At which thickness of a film with (110) faces does the band gap of Si2N2O (Cmc2_1) come to 3.75 eV, within 0.01 eV? This question is answered here with PBEsol calculations in Quantum ESPRESSO. Only the settings 4.7, 9.4, 14.1 and 18.8 Å were available for the runs.

The search begins at 18.8 Å, where the result is 3.77 eV. Run one used an end setting and came out too high. That leaves settings on one side only. Next is 14.1 Å, which gives 3.75 eV. That is within the tolerance, so this run concluded the search.